Using vdW-DF-cx in SIESTA 5.4.2, we search for the pressure at which Sr2CaWO6 (Fm-3m) has a change in volume per atom of −5.4 %, to within 0.2 %. Calculations are available only at 2, 4, 6 and 8 GPa.

The calculation at 4 GPa, the starting point, gives −2.8 %.

Since the result exceeds the target and the direction of change is not yet known, a second run follows at 2 GPa, yielding −1.5 %.

A straight line through the last two runs reaches the target at about 8.0 GPa. The nearest available setting, 8 GPa, gives −5.3 %.

The result meets the target of −5.4 % within the tolerance, ending the search after three runs.